Looking for the right electron affinity among films with (010) faces

Out of 9 films with (010) faces, which one has an electron affinity of 1.6 eV, within 0.1 eV? We calculate electron affinity one candidate at a time with TPSS in VASP 6.6.1. Before any of this, the crystal structures were relaxed using PBEsol. Here is the band gap of each candidate, from earlier calculations:

| candidate | crystal structure | film | band gap (eV) |
|---|---|---|---|
| HfO2(010) | P2_1/c | 10.3 Å | 1.97 |
| BaSnS2(010) | – | 12 Å, Ba at the surface | 1.91 |
| TiSiN2O(010) | Cc | 8.7 Å | 1.83 |
| AlGa2In2P5(010) | Imm2 | 4.0 Å | 1.77 |
| GeSe2(010) | Fdd2 | 9.8 Å | 1.21 |
| HfTiO4(010) | P2_12_12 | 10.1 Å | 2.99 |
| MgZn3SeS3(010) | Cm | 9.7 Å | 2.82 |
| Y2HfGeO7(010) | Cm | 4.6 Å | 3.37 |
| Ge2TeS(010) | Cm | 10.0 Å | 0.58 |

Here's a helpful pattern: among films with (010) faces, the band gap and the electron affinity tend to move in opposite directions. A larger band gap mostly means a smaller electron affinity. We begin with HfTiO4(010) and get an electron affinity of 3.8 eV. Too high. Next is Y2HfGeO7(010), whose band gap is larger at 3.37 eV, and it gives 1.5 eV. So this is the crystal we were looking for.